**Screening crystals that contain indium by effective electron mass**

Here 9 crystals that contain indium are searched for an effective electron mass of 0.40 mₑ, within 0.01 mₑ, with one candidate at a time calculated by GAM in VASP. Values of the minimum direct gap for all candidates are available from earlier calculations and appear below.

| candidate | minimum direct gap (eV) |
|---|---|
| Na2InH4O4F (P4/nmm) | 3.13 |
| GaIn6P7 (R3) | 1.08 |
| Na2InH4ClO4 (P4/nmm) | 3.38 |
| Na2InH4IO4 (P4/nmm) | 2.87 |
| Sc2Ga3InN6 (P-3m1) | 1.60 |
| Sc2Al3InN6 (P-3m1) | 1.88 |
| Na2InH4BrO4 (P4/nmm) | 3.10 |
| InGaZnO4 (R3m) | 1.40 |
| Y3Sc2InN6 (P-3m1) | 1.09 |

For crystals that contain indium, earlier results indicate that the effective electron mass is mostly larger where the minimum direct gap is larger. The search uses this as a guide.

To begin with, Sc2Ga3InN6 is calculated and yields 0.36 mₑ.

Too low a result calls for a larger minimum direct gap, and Na2InH4IO4, with 2.87 eV, gives 0.39 mₑ.

The crystal thus meets the target within the tolerance, and the search ended.